At which biaxial strain in its plane does the minimum direct gap of MoSe2 (single layer) come to 1.30 eV, within a tolerance of 0.03 eV? To answer this, a series of PBE calculations was run in CP2K. Calculations are available only at -3, -1.5, 0, +1.5 and +3 %, so the answer can be given only in terms of these settings.

The search begins at -3 %, where the calculation yields 1.73 eV. With the first run at one end of the range producing a value that was too high, only settings lying on one side were left to examine. Of these, 0 % came next, and the result was 1.41 eV. Drawing a straight line through the two most recent runs places the target at roughly +1.0 %, so the next run is made at the nearest available setting, +1.5 %, and gives 1.28 eV. This lies within the tolerance of the target, and the search therefore ends here.